Finding a target longitudinal speed of sound among crystals that contain oxygen

Among 11 crystals that contain oxygen, one with a longitudinal speed of sound of 4.901 km/s (tolerance 0.200 km/s) is wanted. Candidates are calculated singly with SevenNet-l3i5 in SevenNet 0.13.0.

The table below lists the known mean atomic mass for every candidate.

```
candidate,structure,mean atomic mass (u)
Y6O,P-31m,78.49
ZnAl4CdO8,F-43m,29.55
TiSnPb2O6,Pmm2,67.70
ZrHfGe2O8,C222,45.25
La2FeSiO6,P-1,45.77
ZrHfTi2N4O2,P1,45.35
BaZrO3,cubic perovskite,55.31
Ba3Nb2PbO9,P-3m1,63.27
NaNb4O5F,P4/mmm,44.87
TiSiO4,Pmma,23.32
SrZr2PbO6,Pmm2,57.33
```

Earlier results for crystals that contain oxygen show that those with a higher mean atomic mass mostly have a lower longitudinal speed of sound. This guides the choice of the next candidate.

We start with BaZrO3. Its longitudinal speed of sound comes out as 6.690 km/s. The result is above the target. We move to a higher mean atomic mass and try TiSnPb2O6 (67.70 u), which gives 3.578 km/s. A straight line through the last two results puts the target at a mean atomic mass of about 62.43 u. Of the remaining candidates, Ba3Nb2PbO9 comes nearest (63.27 u) and gives 4.835 km/s. It is the crystal that was looked for, found after three runs.